## Ga2InAs3 (Imm2) and strain along [001] under uniaxial stress: a step-by-step search for a wanted density

Suppose we want the density of Ga2InAs3 (Imm2) to be 5.141 g/cm³, within 0.006 g/cm³. At which strain along [001] under uniaxial stress does this happen? We find out through calculations with PBE, run in the unnamed plane-wave code. Only 0, +1.5, +3 and +4.5 % are available as settings for the runs, and any answer must be chosen from among them.

At +3 %, the starting point of the search, the result is 5.127 g/cm³. Because the current value is too low, we need to push it the other way. Here a basic physical fact helps: stretching a crystal usually lowers its density. Following it, we choose +1.5 % and obtain 5.158 g/cm³. Since +1.5 % and +3 % are neighbours and the target 5.141 g/cm³ lies between their results, there is nothing left to try, and neither result is close enough. The best we can offer is +3 %, with 5.127 g/cm³. A straight line through the two results reaches the target at roughly +2.3 %.